To find which of 10 films that contain oxygen came to an ionisation energy of 6.762 eV, within 0.100 eV, candidates were calculated singly in CP2K with PBE+D3(BJ). Before these calculations, all structures had been relaxed with PBE. Below, each candidate is listed with its band gap, taken from earlier calculations.

| candidate | crystal structure | film | band gap (eV) |
|---|---|---|---|
| Na6Cu2HgO6(110) | – | 7 Å, Cu at the surface | 0.339 |
| MgSiO3(0001) | R-3 | 13.7 Å | 4.428 |
| SiO2(110) | I-4 | 6.3 Å | 3.421 |
| K2O(0001) | P-3 | 9.1 Å | 0.328 |
| La2O3(0001) | P-3m1 | 12.4 Å | 4.057 |
| AlInO3(11-20) | R3c | 10.4 Å | 1.701 |
| LiAlO2(11-20) | R-3m | 4.2 Å | 2.490 |
| KBrO3(11-20) | R3m | 6.0 Å | 4.576 |
| Na6HgPb2O6(110) | – | 7 Å, Pb at the surface | 1.395 |
| GaInO3(0001) | R-3 | 19.1 Å | 1.499 |

In earlier results for films that contain oxygen, those with a larger band gap tended to have a higher ionisation energy. Candidates were chosen with this in mind. For the first candidate, La2O3(0001), the result was 5.571 eV. To raise the value, KBrO3(11-20) was calculated next, its band gap being 4.576 eV and thus larger. The result was 6.779 eV. This crystal matched the target of 6.762 eV, and the search was ended after two runs.